Among 8 crystals of space group Cmc2_1, I look for one with a linear thermal expansion coefficient at 300 K of 2.3 ×10⁻⁶/K, allowing 0.2 ×10⁻⁶/K either way. Each candidate is calculated separately with PBEsol in VASP 6.6.1. The following table lists the Debye temperature for every candidate, as known from earlier calculations.

```
candidate  elastic Debye temperature (K)
Cu2SiO3                              291
Li2SiO3                              688
Si2N2O                               831
Si2P2O                               479
AlB2N3                              1347
Al3P2N                               604
Si2As2O                              342
Al3As2N                              462
```

Earlier results for crystals of space group Cmc2_1 show that those with a higher Debye temperature mostly have a smaller linear thermal expansion coefficient at 300 K. I use this to guide my choice.

My first calculation is for Li2SiO3, and it gives 12.2 ×10⁻⁶/K.

Since the value is too high, I choose a crystal with a higher Debye temperature, namely AlB2N3 at 1347 K. Its result is 2.2 ×10⁻⁶/K.

This is the crystal I was looking for, so the search ends here.